**The density of Cd2AgAuBi2 (R3m) as a function of biaxial strain in the (0001) plane**

At what biaxial strain in the (0001) plane would the density of Cd2AgAuBi2 (R3m) reach 9.875 g/cm³, within 0.007 g/cm³? Calculations with PBE in VASP were used to find out. Only a fixed set of settings was available for the simulations: -1, -0.5, 0, +0.5 and +1 %.

Starting at +1 %, the calculation returned 9.838 g/cm³.

With the current value too low, the search drew on a basic fact: stretching a crystal usually lowers its density. Following it, the next run was made at +0.5 % and gave 9.873 g/cm³.

With that, the target of 9.875 g/cm³ was met, and the search stopped.